Calculations with SevenNet at the SevenNet-0 level are applied to 10 crystals of space group Pmm2, one at a time, to find a crystal whose formation energy is -2.620 eV/atom within 0.100 eV/atom.

The table below lists the mean nearest-neighbour distance of each candidate, taken from earlier calculations.

| candidate | mean nearest-neighbour distance (Å) |
|---|---|
| Zn11Cd | 2.733 |
| Mg2HfTiO6 | 1.938 |
| ZrTi2SnO8 | 1.984 |
| Ga2SbP | 2.498 |
| MgZn2S3 | 2.380 |
| Ta2S5 | 2.339 |
| IrRu3 | 2.645 |
| In2CuAg4Pd | 2.855 |
| BaZr2GeO6 | 2.128 |
| Fe2Ni2PdPt3 | 2.588 |

Since earlier results for crystals of space group Pmm2 show that those with a larger mean nearest-neighbour distance mostly have a higher formation energy, the mean nearest-neighbour distance of each candidate offered a guide to where its formation energy would lie.

1. Beginning with Mg2HfTiO6, one obtains a formation energy of -2.828 eV/atom.
2. As the result falls short of the target, the search turns to a crystal with a larger mean nearest-neighbour distance, namely ZrTi2SnO8 (1.984 Å), and obtains -2.659 eV/atom.

The crystal thus satisfies the requirement, and the search concluded after two runs.